We have 10 crystals that contain zinc. We want one with a band gap of 0.4 eV, give or take 0.1 eV. Each candidate is calculated in turn, using PBEsol in VASP.

We already know the formation energy of every candidate from earlier calculations. Here they are.

| candidate | formation energy (eV/atom) |
|---|---|
| Zn2RhRu (Heusler) | -0.0469 |
| Zn3Te2Se (C222) | -0.4717 |
| NbZn2Ni9 (P4/mmm) | -0.2167 |
| Zn2CrAu (P4/mmm) | 0.0758 |
| ZnCu2SiSe4 (I-4) | -0.3890 |
| Zn6SeS5 (P31m) | -0.7840 |
| ZnSnTeC (R3m) | 0.4168 |
| ZnCd5Se4S2 (R3) | -0.5951 |
| Zn3HgSe4 (R3m) | -0.5259 |
| MgZn2N2 (P-3m1) | -0.2891 |

For crystals that contain zinc, past results show a trend. When the formation energy is higher, the band gap is mostly smaller. We let this guide the search.

1. Our first calculation is for Zn2RhRu. It gives 0.0 eV.
2. With the result below the target, the search moved to NbZn2Ni9, whose formation energy is lower at -0.2167 eV/atom, and obtained 0.0 eV.
3. Since the value is too low, a crystal with a lower formation energy is chosen next. This is Zn3Te2Se, with -0.4717 eV/atom, and it gives 1.0 eV.
4. A linear estimate from the last two results points to a formation energy near -0.3187 eV/atom. The closest remaining candidate is MgZn2N2, with -0.2891 eV/atom. Its result is 0.3 eV.

We have found the crystal we were looking for. The search is over.